Setting the electron affinity of Hf2TeSe2S (single layer) by adjusting the share of Hf replaced by Zr

We want the share of Hf replaced by Zr at which Hf2TeSe2S (single layer) has an electron affinity of 4.87 eV, give or take 0.01 eV, and find it with r2SCAN in GPAW 26.7.0. Any answer must be taken from the settings that can actually be run, which are 0, 25, 50, 75 and 100 %.

At 75 %, the first value obtained is 4.97 eV.
This is above the target. With only one point, the direction is not yet clear, so we try 50 % next, which gives 4.93 eV.
The last step went the right way but not far enough, so the next run is at 25 %, further on. It gives 4.87 eV.
That is close enough to the target of 4.87 eV, and the search stops after three runs.